**Determination of the share of Ga replaced by In at which GaTe (single layer) attains a given ionisation energy**

Calculations with PBE in GPAW 26.7.0 are used to determine the share of Ga replaced by In at which the ionisation energy of GaTe (single layer) equals 5.06 eV, within 0.01 eV. The crystal structures had been relaxed with r2SCAN before these calculations were made. The settings at which a calculation may be performed are restricted to 0, 33.3, 50, 83.3 and 100 %.

A starting value of 4.98 eV is obtained at 0 %. The first run is made at an extreme setting and yields a value that is too low. The remaining settings all lie on one side of it, so 50 % is chosen next. The result is 5.07 eV. The target of 5.06 eV is thus met within the tolerance, and the search is complete after two runs.